**Finding the strain along [11-20] under uniaxial stress that gives AlBAsN (P-6m2) the uniaxial stress I want**

To find the strain along [11-20] under uniaxial stress at which AlBAsN (P-6m2) has a uniaxial stress of -7.3 GPa (within 0.7 GPa), I ran a series of PBE+D3(BJ) calculations with VASP 6.6.1. The choice is restricted to -2, -1, +1 and +2 %, since those are the only settings at which runs can be made.

The first run, at +2 %, gives 6.9 GPa. The value so far is too high, and since more stretching needs more tensile stress, the next setting to try is +1 %, which gives 3.5 GPa. A straight line through the last two runs reaches the target at about -2.2 %. The nearest available setting is -2 %, which gives -7.4 GPa. That is within the tolerance of the target, so the search stops here.